Task: search 15 crystals of space group I4_1/amd for a maximum zone-centre phonon frequency without LO shift of 566.4 cm⁻¹ within 20.0 cm⁻¹, running PET-OMat-S in UPET for one candidate at a time. From earlier calculations, the candidates have the following values of volume per atom.

| candidate | volume per atom (Å³) |
|---|---|
| CaHfN2 | 13.029 |
| TaVC2 | 10.267 |
| HfSiO4 | 10.971 |
| VPbO4 | 14.729 |
| HfNiN2 | 10.559 |
| Sb | 29.470 |
| HfCuN2 | 11.573 |
| LuAlN2 | 11.250 |
| HfZnN2 | 11.599 |
| NiAg | 14.137 |
| HfCdN2 | 12.914 |
| SrAg2S2 | 24.495 |
| Si | 15.307 |
| BaLi4N2 | 15.201 |
| NaGdO2 | 14.512 |

Guide: in earlier results for crystals of space group I4_1/amd, the maximum zone-centre phonon frequency without LO shift is mostly lower where the volume per atom is larger.

1. The first candidate is LuAlN2, with a maximum zone-centre phonon frequency without LO shift of 628.7 cm⁻¹.
2. Since the value is too high, HfCdN2 follows, its volume per atom being larger at 12.914 Å³. It yields 519.2 cm⁻¹.
3. A linear estimate places the target at about 12.197 Å³ in volume per atom. Of the remaining crystals, HfZnN2 (11.599 Å³) is nearest. Result: 562.7 cm⁻¹.

This is the one looked for. It agrees with 566.4 cm⁻¹ within the tolerance.